At which biaxial strain in its plane does WMoS4 (single layer) have a band gap of 1.25 eV, within 0.06 eV? To find out, we run LDA calculations in ABINIT 10.8.3 at several settings. Before these calculations, the structures were relaxed with PBEsol, which is not the method used for the values themselves. Calculations are available only at 0, +1.5, +3 and +6 %, so the answer has to be chosen from among these settings.

At 0 %, the first run gives a value of 1.81 eV.

We started at one end of the available settings, and the value there is too high. Only the settings on the opposite side can help, so the next run uses +1.5 % and yields 1.57 eV.

On a straight line through the last two points, the target lies at about +3.5 %. The closest setting we can use is +3 %, and there the result is 1.22 eV.

Since this lies within the tolerance of the target value, we stop here, having made three runs in total.